## The pressure of Ge (diamond) as a function of biaxial strain in the plane normal to [001]

We seek the biaxial strain in the plane normal to [001] for which the calculated pressure of Ge (diamond) equals -2.0 GPa within 0.1 GPa. All runs use LDA in the unnamed code. For this question, the available settings are -3, -2.5, -2, -1.5, -1, -0.5, +0.5, +1.5, +2, +2.5 and +3 % only.

Starting at -1.5 %, the calculation gives 1.4 GPa. So far the value is too high. It is known that stretching a crystal lowers the pressure in it. The search therefore moves to -1 %, with the result 0.9 GPa. A straight line through the last two runs reaches the target at about +1.90 %. The nearest available setting is +2 %, which gives -1.6 GPa. The last two results, joined by a straight line, meet the target at about +2.48 %. At +2.5 %, the available setting closest to this, the result is -2.0 GPa. This is within the tolerance, so the search ends.

In order of execution, the runs described above are as follows.

| strain (%) | pressure (GPa) |
|---|---|
| -1.5 | 1.4 |
| -1 | 0.9 |
| 2 | -1.6 |
| 2.5 | -2.0 |